Our task is to find a crystal. It should have a band gap of 1.91 eV, within 0.10 eV. The candidates are 10 crystals that contain germanium, and we calculate them one by one with PBE in ABINIT. Keep in mind how the structures were prepared. They were relaxed earlier with PBEsol.

Each candidate has a known mean atomic mass. The following table lists them.

```
candidate           mean atomic mass (u)
Co2Pt2SiGe (P3m1)                  101.5
SiGe (zinc blende)                  50.4
Si2GeSn2Pb (P3m1)                   95.6
SiGeO4 (C2/c)                       27.5
GeSn (wurtzite)                     95.7
RuGe (P6_3/mmc)                     86.8
Ge3N4 (I-43d)                       39.1
GeSn3O8 (C2/m)                      46.4
GeO2 (P6_222)                       34.9
AgGeB (P6_3/mmc)                    63.8
```

Here is a useful pattern from earlier results. Among crystals that contain germanium, the band gap is mostly smaller when the mean atomic mass is higher. This guides the search.

Let us begin with SiGeO4. Its band gap is 4.18 eV. The result is above what we want. We turn to AgGeB, which has a higher mean atomic mass of 63.8 u. Its calculation gives 0.00 eV. By a straight line through the last two points, the target lies near 47.2 u in mean atomic mass. GeSn3O8 (46.4 u) is nearest and gives 0.96 eV. A linear estimate from the last two results places the target near a mean atomic mass of 29.2 u. The closest remaining candidate is GeO2, at 34.9 u, giving 3.23 eV. A straight line through the last two results puts the target at a mean atomic mass of about 41.6 u. Of the remaining candidates, Ge3N4 comes nearest (39.1 u), and it gives 1.94 eV. Here we have found the crystal we were looking for. No more candidates need checking.